For Mo (bcc), we search for the thickness of a film with (001) faces that yields a density of states near the Fermi level of 1.39 states/eV per atom, allowing a deviation of 0.01 states/eV per atom. Each trial is a calculation with WC in GPAW 26.7.0. The structures used here were not relaxed with the same method but had been relaxed beforehand with r2SCAN. Runs can be made at 6.3, 7.8, 9.4 and 11 Å, but not at values in between or beyond these.

Starting at 9.4 Å, we obtain 1.02 states/eV per atom. Because the value falls short of the target and one point alone does not reveal the trend, we add a run at 6.3 Å, which yields 1.41 states/eV per atom. Because the target falls between the values found at 6.3 Å and 9.4 Å, we next try 7.8 Å, which gives 1.39 states/eV per atom. Since this is within the tolerance, no further runs are needed, and the search ends after three runs.